The substitution energy across antimony-doped crystals that contain sulfur and the choice of a candidate

Which of 9 antimony-doped crystals that contain sulfur has a substitution energy of 0.967 eV, to within 0.100 eV? To answer this, the substitution energy is calculated candidate by candidate with r2SCAN+D3(BJ), using VASP. Earlier calculations provide the change in volume per atom for every candidate, and these values are collected in the table below.

<table>
<tr><th>candidate</th><th>crystal structure</th><th>defect</th><th>change in volume (%)</th></tr>
<tr><td>Mo2Se3S</td><td>P3m1</td><td>Sb-doped, cell of 24 atoms</td><td>1.243</td></tr>
<tr><td>Al8Se7S</td><td>Pm</td><td>Sb-doped, cell of 32 atoms</td><td>0.973</td></tr>
<tr><td>TiSnTe2S2</td><td>P3m1</td><td>Sb-doped, cell of 24 atoms</td><td>0.220</td></tr>
<tr><td>TaWSe2S2</td><td>P-6m2</td><td>Sb-doped, cell of 24 atoms</td><td>1.196</td></tr>
<tr><td>ZrHfS4</td><td>P-3m1</td><td>Sb-doped, cell of 24 atoms</td><td>2.215</td></tr>
<tr><td>TaSnSe2S2</td><td>Pm</td><td>Sb-doped, cell of 24 atoms</td><td>1.896</td></tr>
<tr><td>MoSnS4</td><td>P-6m2</td><td>Sb-doped, cell of 24 atoms</td><td>0.279</td></tr>
<tr><td>Mo2TeSe2S</td><td>P3m1</td><td>Sb-doped, cell of 36 atoms</td><td>−0.327</td></tr>
<tr><td>ZrTiSeS3</td><td>P3m1</td><td>Sb-doped, cell of 24 atoms</td><td>1.128</td></tr>
</table>

Since earlier results for antimony-doped crystals that contain sulfur show a higher substitution energy mostly accompanying a larger change in volume per atom, this relation serves as a guide in the search.

The first candidate is Sb-doped ZrHfS4, for which the substitution energy comes out as 3.588 eV. To bring the value down toward the target, a crystal with a smaller change in volume per atom is chosen next: Sb-doped Al8Se7S, at 0.973 %, which gives 3.040 eV. Since the result lies above the target, we turn to a crystal with a smaller change in volume per atom, namely Sb-doped TiSnTe2S2 at 0.220 %. It gives 0.627 eV. The straight line through the last two results hits the target near 0.326 % in change in volume per atom. Of the crystals left, Sb-doped MoSnS4 is nearest, with 0.279 %. It comes out at 1.020 eV. With this value inside the tolerance, the crystal sought has been found, and the search ends after four runs.